## Searching among crystals that contain nitrogen for a prescribed density

To identify which of 10 crystals that contain nitrogen reaches a density of 3.777 g/cm³ within 0.300 g/cm³, the density is calculated candidate by candidate with AM05 as implemented in VASP 6.6.1.

The mean atomic mass is already known for each candidate and is listed in the following table.

```json
[
  {"candidate": "Al2GaInN4", "structure": "Cm", "mean atomic mass (u)": 36.82},
  {"candidate": "MgMoN2", "structure": "P6_3/mmc", "mean atomic mass (u)": 37.07},
  {"candidate": "AlN", "structure": "zinc blende", "mean atomic mass (u)": 20.49},
  {"candidate": "Ti4CN3", "structure": "Pm-3m", "mean atomic mass (u)": 30.69},
  {"candidate": "AlB2PN2", "structure": "I-4m2", "mean atomic mass (u)": 17.93},
  {"candidate": "TaNb4C2N3", "structure": "P-6m2", "mean atomic mass (u)": 61.86},
  {"candidate": "Ta3MoN4", "structure": "P-6m2", "mean atomic mass (u)": 86.85},
  {"candidate": "TiInCN", "structure": "P4/mmm", "mean atomic mass (u)": 47.18},
  {"candidate": "TaVCN", "structure": "R3m", "mean atomic mass (u)": 64.48},
  {"candidate": "YTlCdN2", "structure": "Pmm2", "mean atomic mass (u)": 86.74}
]
```

Among crystals that contain nitrogen, a higher mean atomic mass has been found in earlier results to go mostly with a higher density, and the selection was guided accordingly.

A value of 5.419 g/cm³ is found for the first candidate, Ti4CN3. To lower the result, a crystal with a lower mean atomic mass is selected: AlB2PN2 (17.93 u). Its calculation yields 3.206 g/cm³. The last two results, joined by a straight line, indicate a mean atomic mass of approximately 21.22 u. The candidate closest to this, AlN (20.49 u), gives 3.246 g/cm³. After three runs, the search was concluded without a match. A mean atomic mass between 20.49 u and 30.69 u is indicated for the sought crystal by the guiding rule and the data collected, but no untried candidate lies within that range. The nearest result was that of AlN, 3.246 g/cm³.